**Minimum direct gap as a selection criterion for crystals of space group Pmmm that contain oxygen**

Among 10 crystals of space group Pmmm that contain oxygen, the one with a minimum direct gap of 2.4 eV, within 0.1 eV, is sought. The minimum direct gap is calculated with r2SCAN+rVV10 in the unnamed code for one candidate at a time.

For each candidate, the mean nearest-neighbour distance obtained in earlier calculations is shown below.

```
candidate   mean nearest-neighbour distance (Å)
BaSrHfSnO6                               2.2182
SrCaHfSnO6                               2.1904
ZrHfGe2O8                                1.9576
ZrHfSi2O8                                1.8877
ZrHfTi2O8                                1.9983
TiGe3O8                                  1.8860
Ge3SnO8                                  1.8968
SrHfSnPbO6                               2.2037
SiGe3O8                                  1.8391
ZrHfSn2O8                                2.0693
```

Earlier results for crystals of space group Pmmm that contain oxygen show that those with a larger mean nearest-neighbour distance mostly have a larger minimum direct gap. This is used to guide the choice of candidates.

For SrCaHfSnO6, the first candidate, the calculated minimum direct gap is 4.5 eV. This result is above the target, so a crystal with a smaller mean nearest-neighbour distance is taken next: Ge3SnO8, whose mean nearest-neighbour distance is 1.8968 Å. It gives 2.0 eV. A linear estimate from the last two results places the target near a mean nearest-neighbour distance of 1.9438 Å. The closest remaining candidate is ZrHfGe2O8, at 1.9576 Å, which yields 1.9 eV. The calculation of ZrHfGe2O8 does not follow the rule of thumb, as the result moved away from the target. Other factors besides the mean nearest-neighbour distance are thus involved, and the search continues. A larger mean nearest-neighbour distance is sought in the next candidate because the last result lies below the target. This leads to ZrHfTi2O8, with 1.9983 Å, which gives 2.3 eV. This is within the tolerance around the target of 2.4 eV, so this crystal is the one sought. The search is ended after four runs.